At which share of In replaced by Ga does the formation energy of In5Sb2As3 (Cm) reach -0.1831 eV/atom, to within 0.0010 eV/atom? We answer this with PBE calculations in VASP 6.6.1. We can run the calculations at 0, 20, 60, 80 and 100 %, and at no other settings.

The first run, at 60 %, gives -0.2210 eV/atom.

The value is below the target. Since one run gives no direction, we try 0 % next, which gives -0.1800 eV/atom.

With the target between the results at 0 % and 60 %, we choose 20 % next and obtain -0.1825 eV/atom.

This meets the target of -0.1831 eV/atom within the tolerance, so no further runs are needed. In total the search took three runs.

Interpolation between the runs gives about 20.6 % for exactly -0.1831 eV/atom.

Here is the full list of runs, kept in the order in which they were made.

| share replaced (%) | formation energy (eV/atom) |
|---|---|
| 60 | -0.2210 |
| 0 | -0.1800 |
| 20 | -0.1825 |